We want the thickness of a film with (11-20) faces at which Ga2BSbAs2 (P3m1) has an ionisation energy of 5.4 eV, give or take 0.1 eV, and find it with r2SCAN in VASP 6.6.1. Only the settings 3.9, 5.8, 7.8 and 9.7 Å are available for runs.

The search begins with a run at 5.8 Å, giving 5.2 eV.

That falls short of the target. To find out which way to go, we add a run at 3.9 Å, and it gives 5.4 eV. This meets the target of 5.4 eV within the tolerance, so no further runs are needed.